# Tuning the band gap of LaAlO3 (cubic perovskite) by share of La replaced by Y

The aim is to find the share of La replaced by Y at which LaAlO3 (cubic perovskite) has a band gap of 2.876 eV, to within 0.030 eV. Calculations were carried out with LDA in VASP. All calculations start from structures relaxed with PBE. The available settings are limited to 0, 25, 50, 75 and 100 %.

The value obtained at 50 %, the starting point, is 3.023 eV. This is above the target. Since a single run does not show which direction to take, a second run is made at 25 %, giving 3.205 eV. From a linear estimate based on the last two runs, about 70 % is expected to give the target. The calculation is therefore run at 75 % and returns 2.889 eV. The run at 75 %, giving 2.889 eV, lies within the tolerance, which ends the search after three runs.

The runs described above are listed below in the order in which they were carried out.

```
share replaced (%),band gap (eV)
50,3.023
25,3.205
75,2.889
```